Aim: among 11 crystals of space group P-42m, find one with a density of 3.89 g/cm³, within 0.10 g/cm³. Candidates are calculated one by one with PBE in the unnamed code. Each candidate's mean atomic mass is known beforehand. The values are as follows.

```
candidate  mean atomic mass (u)
GeSnC14                      22
Na2CuAgI4                    91
MgCd5As4                     89
InAgO                        80
Al4SbAs2P                    51
GeSnPb14                    193
InCuO                        65
Si14GeC                      30
Li6WSiSe8                    55
LiCuS                        34
LiAgO                        44
```

For crystals of space group P-42m, earlier results link a higher mean atomic mass with a higher density in most cases. That trend steers the choice of candidate. The first candidate is MgCd5As4, with a density of 5.56 g/cm³. Above the target, so the search moves to a lower mean atomic mass. LiCuS, with 34 u, gives 3.89 g/cm³. This is the crystal that was looked for, so the search ends here.